This record addresses the following question: which of 14 films that contain silicon has a work function of 5.46 eV, within 0.10 eV? The work function is calculated for one candidate at a time with PBEsol in GPAW 26.7.0. Each candidate's mean nearest-neighbour distance has already been calculated. The values are given in the table below.

| candidate | crystal structure | film | mean nearest-neighbour distance (Å) |
|---|---|---|---|
| Ni2SiGe(100) | Pmn2_1 | 5.1 Å | 2.2711 |
| W2MoSi4Ge2(100) | Fmm2 | 6.9 Å | 2.5444 |
| HfTiSi2(100) | – | 7 Å, Hf at the surface | 2.6645 |
| SiC(10-10) | NiAs type | 7.4 Å | 1.9862 |
| ZrSi(110) | Cmcm | 14.0 Å | 2.5611 |
| LuScPt3Si2(010) | – | 9 Å, Lu at the surface | 2.5311 |
| Re2Si(110) | I4/mmm | 10.3 Å | 2.5142 |
| YMnSi(100) | P4/nmm | 5.8 Å | 2.5243 |
| Li2Si(11-20) | R-3m | 4.3 Å | 2.4513 |
| NiPdSiGe(010) | P2_1/m | 6.9 Å | 2.3015 |
| ZnSiP2(11-20) | P3m1 | 5.6 Å | 2.2290 |
| HfCo2Si2(100) | I4/mmm | 3.7 Å | 2.3112 |
| NaAlSi(100) | P4/nmm | 16.4 Å | 2.7110 |
| CoSi(110) | CsCl type | 9.7 Å | 2.3321 |

For films that contain silicon, earlier results indicate that mean nearest-neighbour distance and work function mostly move in opposite directions. Candidates with a larger mean nearest-neighbour distance are therefore expected to have a smaller work function.

The first calculation, for YMnSi(100), yields 3.37 eV.

Too low, so the search moves to a smaller mean nearest-neighbour distance. ZnSiP2(11-20), with 2.2290 Å, gives 5.51 eV.

With this result the target of 5.46 eV is met within the tolerance, and this crystal is therefore the answer.